**Finding the biaxial strain in the (100) plane that gives Mg4Si2GeSnO12 (P1) the wanted minimum direct gap**

The question was at which biaxial strain in the (100) plane the minimum direct gap of Mg4Si2GeSnO12 (P1) reached 2.881 eV, within 0.007 eV. I answered it with calculations using PBEsol in VASP. Runs were possible at -1, 0, +1 and +2 % and at no other settings.

The first run, at 0 %, gave 2.924 eV.

Too high, and one point was not enough to know the direction. A second run at +1 % gave 2.877 eV.

That was within the tolerance of the target, so the search stopped there.